It is to be found which of 12 crystals that contain cadmium reaches a band gap of 2.284 eV to within 0.090 eV. For this, LDA calculations in GPAW are run on one candidate at a time. The crystal structures had been relaxed with r2SCAN before these calculations were made. The table below lists the known mean atomic mass of each candidate.

| candidate | mean atomic mass (u) |
|---|---|
| CdAl2O4 (spinel) | 33 |
| CdSnSb2 (I-42d) | 119 |
| Zn5Cd3S8 (P3m1) | 58 |
| CdPbAs2 (I-42d) | 117 |
| Mg2Cd4Se3S3 (P3m1) | 69 |
| ZnCd3Se4 (Pc) | 90 |
| Be5CdTe6 (P31m) | 77 |
| Cd2HgTe3 (Imm2) | 135 |
| CdGeAs2 (Aem2) | 84 |
| ZnCdPb10Te12 (C2/m) | 158 |
| Be3Cd3SeS5 (P3m1) | 50 |
| GaCd2AgO4 (Aem2) | 58 |

Earlier results for crystals that contain cadmium show that those with a higher mean atomic mass mostly have a smaller band gap. This trend is used to guide the choice of candidates.

1. A first calculation was made for ZnCdPb10Te12, giving 0.194 eV.
2. The value is too low. The search moves to a lower mean atomic mass. For Be5CdTe6, with 77 u, the result is 2.297 eV.

This crystal is therefore taken to be the one sought, and the search is concluded after two runs.